The aim was to find the biaxial strain in the (001) plane at which the band gap of GeO2 (rutile) reached 3.331 eV, within 0.010 eV. This was done with HSE06@PBE calculations in GPAW. These calculations were based on structures that had earlier been relaxed with PBEsol. The calculations were restricted to the settings 0, +0.5, +1 and +1.5 %, and no other values were accessible.

The first value obtained, at +1 %, was 3.306 eV. Too low a value had been obtained, and with only one run the direction was unclear. At +1.5 %, the second run gave 3.265 eV. A linear estimate from the last two runs put the target at about +0.70 %, so the next run was made at the nearest available setting, +0.5 %. It gave 3.354 eV. The target of 3.331 eV lay between the results for +0.5 % and +1 %, which were neighbouring settings, but neither result was within the tolerance. The closer of the two was +0.5 %, with 3.354 eV. A straight line between the two results reached the target at about +0.74 %.